Calculations with PBEsol, performed in the unnamed code, are used to find the strain along [001] under uniaxial stress at which SnO2 (rutile) has a minimum direct gap of 1.129 eV, allowing a deviation of 0.020 eV. Calculations are available only at the settings -3, -1.5, 0, +1.5 and +3 %.

The search begins at +1.5 %, where the result is 0.815 eV.

The value is below the target, and one result alone does not indicate the direction to go. A second run at 0 % gives 0.919 eV.

The last two results, joined by a straight line, point to about -3.0 %. Since the nearest available setting is -3 %, the next run is made there. It gives 1.125 eV.

This is close enough to the target of 1.129 eV, and the search stops.